## Effect of biaxial strain in the (0001) plane on the volume per atom of InCuO2 (P6_3/mmc)

Calculations with PBEsol, performed in GPAW, are used to determine the biaxial strain in the (0001) plane at which InCuO2 (P6_3/mmc) attains a volume per atom of 13.44 Å³, within 0.03 Å³. Calculations can be carried out only at the following settings: -3.6, -2.4, -1.2 and 0 %.

Starting at 0 %, the calculation gives 13.65 Å³. At this stage the result was too high. It is known that stretching a crystal usually gives it more volume. Accordingly, the search moved to -1.2 %, where the calculated value was 13.42 Å³. This result lies within the tolerance, and the search ended.